We want to find the thickness of a film with (10-10) faces at which ZnS (P6_3mc) has a minimum direct gap of 2.12 eV, within 0.02 eV. The runs are done with PBEsol+D3 in SIESTA 5.4.2. Keep in mind that the geometries come from a PBE relaxation carried out beforehand. Keep in mind that calculations are available only at 6.7, 10, 13.3 and 16.7 Å, so the answer has to be one of these settings.

The calculation at 6.7 Å comes out at 2.40 eV.

Result of the first run, at an extreme setting: too high. Settings on one side are therefore excluded, and 10 Å is run next. It gives 2.13 eV.

That is close enough to the target of 2.12 eV, and the search ends after two runs.